### Searching carbon interstitials in crystals that contain carbon for a target defect formation energy

Among 12 carbon interstitials in crystals that contain carbon, we are looking for a defect formation energy of 7.4 eV, within 0.3 eV, calculating one candidate after another with r2SCAN in the unnamed code.

The table below collects the maximum shift of a host atom of each candidate, taken from earlier calculations.

| candidate | crystal structure | defect | max. shift of a host atom (Å) |
|---|---|---|---|
| HfNbW2C3 | R3m | C interstitial, cell of 29 atoms | 0.1 |
| Si4GeSnC4 | Cm | C interstitial, cell of 31 atoms | 0.4 |
| Nb10Si6C | P-31m | C interstitial, cell of 35 atoms | 0.1 |
| Ti6CN5 | C2/m | C interstitial, cell of 25 atoms | 0.6 |
| SiC | P6_3mc | C interstitial, cell of 73 atoms | 0.7 |
| Ti3Ta3Al2C4 | P3m1 | C interstitial, cell of 49 atoms | 0.2 |
| ZnCO3 | R-3c | C interstitial, cell of 41 atoms | 0.7 |
| Si4GeC3 | Amm2 | C interstitial, cell of 49 atoms | 0.9 |
| HfSi4C5 | I-4 | C interstitial, cell of 41 atoms | 0.8 |
| Zr2CN | P4/mmm | C interstitial, cell of 33 atoms | 0.3 |
| HfTaNbC3 | I4mm | C interstitial, cell of 31 atoms | 0.4 |
| Ti4C3N | Pm-3m | C interstitial, cell of 33 atoms | 0.4 |

We lean on earlier results for carbon interstitials in crystals that contain carbon, in which a larger maximum shift of a host atom mostly goes together with a higher defect formation energy.

We began with the C interstitial in HfTaNbC3, whose defect formation energy comes out at 4.5 eV.

That is too low, so we moved to a crystal with a larger maximum shift of a host atom: the C interstitial in SiC, at 0.7 Å. It gives 7.3 eV.

That matches the target of 7.4 eV, so this crystal is our answer and the search is done.